This search targets an electronic permittivity of 6.563, within 0.070, among 11 crystals of space group P3m1. Each candidate is calculated separately with r2SCAN in the unnamed plane-wave code. The crystal structures were relaxed beforehand with PBEsol.

Below, each candidate is given with its minimum direct gap from prior calculations.

```
candidate   minimum direct gap (eV)
YGaN2                         1.529
GaAlN2                        3.214
SiC                           3.537
YAlGaN3                       2.249
ScAl2Ga3N6                    3.118
Zn2SeS                        2.118
Ga6AsP5                       1.704
Zn2CdSe2S                     1.756
ScGa2InN4                     1.514
AlB2N3                        5.438
ScAlGaN3                      3.056
```

Among crystals of space group P3m1, previous calculations indicate that those with a larger minimum direct gap tend to have a lower electronic permittivity. The search uses this trend.

Starting with Zn2CdSe2S, we obtain an electronic permittivity of 6.103. The result falls short of the target. We turn to YGaN2, whose minimum direct gap is smaller at 1.529 eV, and obtain 6.564. The search concludes with this crystal, which matches the target.